In this part we want to find which of 13 crystals of space group Cmmm has a net spin moment per atom of 0.29 μB, within 0.07 μB. The net spin moment per atom is calculated for one candidate at a time with PBE in the unnamed plane-wave code.

We start from the densities of states near the Fermi level of the candidates, which were calculated before:

<table>
<tr><th>candidate</th><th>DOS within 0.2 eV of the Fermi level (states/eV per atom)</th></tr>
<tr><td>MnCo3</td><td>1.55</td></tr>
<tr><td>VTeO</td><td>0.74</td></tr>
<tr><td>Fe5Co</td><td>0.90</td></tr>
<tr><td>TaMn</td><td>0.99</td></tr>
<tr><td>Fe2Co3Pt</td><td>0.85</td></tr>
<tr><td>Fe4Ni3Pt</td><td>0.63</td></tr>
<tr><td>FeNiH4</td><td>0.57</td></tr>
<tr><td>MnRu3</td><td>1.62</td></tr>
<tr><td>Ag2Pt3Ru5</td><td>1.46</td></tr>
<tr><td>TiRuO4</td><td>0.55</td></tr>
<tr><td>TiVO4</td><td>0.48</td></tr>
<tr><td>MnCrO4</td><td>0.30</td></tr>
<tr><td>TiTaO4</td><td>0.52</td></tr>
</table>

Among crystals of space group Cmmm, earlier results show that a larger net spin moment per atom is mostly found where the density of states near the Fermi level is higher. This guided our choice. For TiTaO4, our first candidate, we get a net spin moment per atom of 0.12 μB. The result is too low. FeNiH4, with a density of states near the Fermi level of 0.57 states/eV per atom, is a candidate with a higher density of states near the Fermi level, and it gives 0.40 μB. This is too high, so next we tried a crystal with a lower density of states near the Fermi level: TiRuO4, whose density of states near the Fermi level is 0.55 states/eV per atom. It gives 0.22 μB. The result for TiRuO4, 0.22 μB, is within the tolerance, so TiRuO4 is our answer. The search took three runs.